For CdSnPbTe3 (Cm), the share of Te replaced by Se is sought at which the formation energy equals -0.4430 eV/atom within a tolerance of 0.0090 eV/atom. The calculations are done with PBEsol in Quantum ESPRESSO 7.5. A run may be performed at each of the settings 0, 33.3, 66.7, 83.3 and 100 %, but at no other setting.

A first run is made at 66.7 %. It gives -0.4029 eV/atom.
As the value exceeds the target and one point gives no direction, a second calculation is carried out at 33.3 %. It yields -0.3402 eV/atom.
Drawing a straight line through the last two points puts the target near 88 %. The next run is therefore made at 83.3 %, the nearest available setting, and gives -0.4377 eV/atom.
This is within the tolerance, and the search ends here.